The question is which strain along [001] under uniaxial stress brings the mean nearest-neighbour distance of Bi2SeO2 (I4/mmm) to 2.504 Å within 0.001 Å. It is answered by runs with PBEsol in VASP 6.6.1. Results can be obtained at -4.5, -3, -1.5 and 0 % only.

A first calculation at -4.5 % yields 2.494 Å. So far the value is too low. It is known that stretching a crystal usually moves its atoms apart. This points to -3 % as the next setting. The result is 2.497 Å. A linear estimate from the last two runs puts the target at about +0.5 %. The closest setting on offer is 0 %. It gives 2.504 Å. This meets the target of 2.504 Å. The search took three runs.